**Finding the strain along [001] under uniaxial stress that sets the uniaxial stress of ZnInPt (Imma)**

This search determines the strain along [001] under uniaxial stress that brings the uniaxial stress of ZnInPt (Imma) to 1.525 GPa (tolerance 0.100 GPa). Each run is a PET-OMat-S calculation in UPET. Runs are available only at -2.4, -1.2, +1.2 and +2.4 %.

The search starts at -2.4 %, where the value is -2.793 GPa. The current value is too low, and more stretching needs more tensile stress. This points to +1.2 % as the next setting. It gives 1.199 GPa. The change was in the right direction but too small. Going further, to +2.4 %, gives 1.562 GPa. This is within the tolerance, and the search ends. The exact target of 1.525 GPa would lie near +2.28 %, judging by interpolation between runs.